To find the biaxial strain in the (0001) plane that gives ZrHfAl4C5 (R3m) a volume per atom of 11.787 Å³ (within 0.030 Å³), I ran a series of PBEsol calculations in VASP. Only the following settings can be run: -3, -2, -1 and 0 %.

The first calculation is at -2 % and yields 11.433 Å³.

Here it helps to recall that stretching a crystal usually gives it more volume. The value is currently too low, so the next run uses -1 % and gives 11.613 Å³.

Drawing a straight line through the last two points puts the target near 0.0 %. I used 0 %, the closest available setting, and got 11.795 Å³.

This result is close enough to 11.787 Å³, and the search ends after three runs.